# Finding the strain along [0001] under uniaxial stress that gives In3Ag7 (P3m1) a chosen uniaxial stress

This section looks for the strain along [0001] under uniaxial stress that gives In3Ag7 (P3m1) a uniaxial stress of -0.4 GPa, allowing a tolerance of 0.1 GPa. The calculations were carried out with PET-MAD-S 1.6 in UPET 0.3.1. Because the available runs cover just -1.6, -0.8, +0.8 and +1.6 %, the question can only be answered to the resolution of these settings.

At +1.6 %, the first calculation gives 0.7 GPa. It is known that more stretching needs more tensile stress. As the result up to this point was too high, this pointed towards -0.8 %, which gave -0.4 GPa. Since this is within the tolerance, the search stopped at this point, having taken two runs.